We determine the biaxial strain in the (100) plane for which the density of NbAlO4 (C2/m) comes to 4.086 g/cm³, within 0.010 g/cm³, by a sequence of calculations with PBE in VASP. At settings other than 0, +1.5, +3 and +4.5 %, no runs could be done.

The first run, at 0 %, gives 4.228 g/cm³.
The current result is too high, and stretching a crystal usually lowers its density. This fixes the side on which the next setting is chosen. At +1.5 % the calculation gives 4.156 g/cm³.
By a linear estimate based on the last two runs, the target lies at about +3.0 %. The next run is therefore at +3 %, with the result 4.082 g/cm³.
The deviation from the target is now within the tolerance, and the search is concluded.